The question is which of 10 crystals of four elements reaches an effective electron mass of 0.546 mₑ within 0.020 mₑ. Calculations with LDA in CP2K address one candidate at a time. All crystal structures come from a prior relaxation with r2SCAN. Earlier calculations give the following values of minimum direct gap for the candidates.

```
candidate	structure	minimum direct gap (eV)
ScZnAlO4	Imma	3.3
Na2La2Ti3O10	I4/mmm	2.2
MgCu2SiSe4	Pmn2_1	0.7
YScIn2N4	C2/m	1.9
CsZnAs3O6	R3	2.9
Tl2AgBiCl6	Fm-3m	2.0
LaPb2BiO6	R-3	1.6
Zn3GaInO6	R3m	0.4
K3NaSe2O8	P-3m1	3.8
Mg6TeSe3S2	Pm	1.5
```

Earlier results for crystals of four elements show that those with a larger minimum direct gap mostly have a larger effective electron mass. This guides the choice of candidates.

1. Candidate 1, CsZnAs3O6: effective electron mass 0.951 mₑ.
2. Above target. Mg6TeSe3S2, whose minimum direct gap is smaller at 1.5 eV, gives 0.187 mₑ.
3. From a straight line through the last two points, the target corresponds to a minimum direct gap of about 2.2 eV. Na2La2Ti3O10, at 2.2 eV, comes nearest among those left and yields 0.553 mₑ.

With a target of 0.546 mₑ, this crystal meets the criterion, and no further crystals are needed.